**Target density of Ge2CO6 (C222) reached through the pressure**

At which pressure does the density of Ge2CO6 (C222) come to 3.72 g/cm³, within 0.01 g/cm³? This is determined with PBE in the unnamed plane-wave code. Calculations are available for 0, 2.5, 5 and 7.5 GPa only.

At 0 GPa, the first run yields 3.48 g/cm³. It is known that pressure raises the density. As the current value is too low, 5 GPa is run next and gives 3.64 g/cm³. A straight line through the last two runs reaches the target at about 7.5 GPa. The nearest available setting, 7.5 GPa, gives 3.72 g/cm³. This result lies within the tolerance, so no further runs are made.